In this example we search 13 crystals that contain lead for one with a volume per atom of 13.943 Å³, within 0.600 Å³. Each candidate's volume per atom is calculated in turn with SevenNet-0 in SevenNet 0.13.0. The following table gives the mean atomic mass of each candidate. These values are already known.

```json
[
  {"candidate": "ZnPb2F6", "structure": "I4/mmm", "mean atomic mass (u)": 65.97},
  {"candidate": "La2SnPbO2", "structure": "P4mm", "mean atomic mass (u)": 105.95},
  {"candidate": "LiSc4Pb", "structure": "P-6m2", "mean atomic mass (u)": 65.66},
  {"candidate": "ZrTiPb2O6", "structure": "Imm2", "mean atomic mass (u)": 64.95},
  {"candidate": "SnPb3S4", "structure": "Pm-3m", "mean atomic mass (u)": 108.57},
  {"candidate": "Sn4PbTe4S", "structure": "R3m", "mean atomic mass (u)": 122.45},
  {"candidate": "Ca2SnPbO6", "structure": "P4/mmm", "mean atomic mass (u)": 50.21},
  {"candidate": "Zn2Ge2Pb", "structure": "I4/mmm", "mean atomic mass (u)": 96.64},
  {"candidate": "Mg3PbF8", "structure": "Pm-3m", "mean atomic mass (u)": 36.01},
  {"candidate": "CdPb5S6", "structure": "C2/m", "mean atomic mass (u)": 111.73},
  {"candidate": "Nb2PbS", "structure": "Imm2", "mean atomic mass (u)": 106.27},
  {"candidate": "SrTi3Pb2O9", "structure": "Amm2", "mean atomic mass (u)": 52.64},
  {"candidate": "SrRu2PbO6", "structure": "P4/mmm", "mean atomic mass (u)": 59.30}
]
```

A helpful pattern from earlier results on crystals that contain lead is that a higher mean atomic mass usually comes with a larger volume per atom. We follow it when choosing.

We begin with SnPb3S4, which gives a volume per atom of 26.522 Å³. The result is above the target, so the next candidate should have a lower mean atomic mass. We choose SrTi3Pb2O9, with 52.64 u, and get 12.738 Å³. Fitting a straight line to the last two results, we expect the target near a mean atomic mass of 57.53 u. We try SrRu2PbO6, the nearest remaining candidate at 59.30 u, and get 12.712 Å³. For SrRu2PbO6, the result moved away from the target, not towards it. The mean atomic mass clearly does not tell the whole story, so the search goes on. Since the value is too low, we look for a higher mean atomic mass. ZrTiPb2O6 has 64.95 u, and its result is 14.034 Å³. This is within the tolerance, so this crystal is the one we were looking for.